## Si5Ge (I-4m2): finding the pressure that gives a chosen lattice parameter a

This section determines the pressure at which Si5Ge (I-4m2) attains a lattice parameter a of 3.837 Å, with a tolerance of 0.003 Å. All runs use PET-OMAD-S in UPET. Runs are possible at 0, 1, 2 and 4 GPa and at no other setting.

The search starts at 0 GPa, where the value is 3.865 Å. The current value is too high. Since pressure usually shortens the lattice parameters, the setting should move accordingly. The next run uses 1 GPa. Its value is 3.850 Å.

The last two runs define a straight line. It meets the target at roughly 1.9 GPa, so the next run is at 2 GPa. The value is 3.836 Å. This lies within the tolerance. The search ends here.